This entry records a search among 11 crystals of two elements for one with a minimum direct gap of 1.5 eV, within 0.2 eV. Candidates are calculated one after another with HSEsol, using VASP 6.6.1. The crystal structures were relaxed beforehand with PBE. Each candidate's mean atomic mass is available beforehand and is given in the table.

```
candidate  structure  mean atomic mass (u)
TiO2            Pbcn                    27
GeO2             R32                    35
SiGe            Imm2                    50
GaN        NiAs type                    42
YN         rock salt                    51
SrC2            C2/c                    37
HfO2          P2_1/c                    70
SiO2          Pna2_1                    20
SrC2          I4/mmm                    37
ZrO2          Pca2_1                    41
MoSi2         P6_222                    51
```

In earlier results for crystals of two elements, those with a higher mean atomic mass have mostly had a smaller minimum direct gap. This trend, which holds for crystals of two elements, is used to guide the choice.

Starting with SrC2 (I4/mmm), the result is 3.7 eV. Since this lies above the target, the next candidate is YN, with a higher mean atomic mass of 51 u. It gives 1.5 eV. With this result the crystal sought has been found, and the search ends.